Target for MoS2 (P6_3/mmc): a density of 6.4 g/cm³, within 0.1 g/cm³. I change the share of S replaced by Se and calculate each setting with rev-vdW-DF2 in VASP 6.6.1. Runs are possible at 0, 25, 50, 75 and 100 % and at no other setting.

The first run, at 100 %, gives 6.9 g/cm³. My starting point was already at the end of the range, and the result there was too high. That leaves only one direction to go, so the next run was 75 %, which gave 6.4 g/cm³. This is within tolerance, so the search ends after two runs.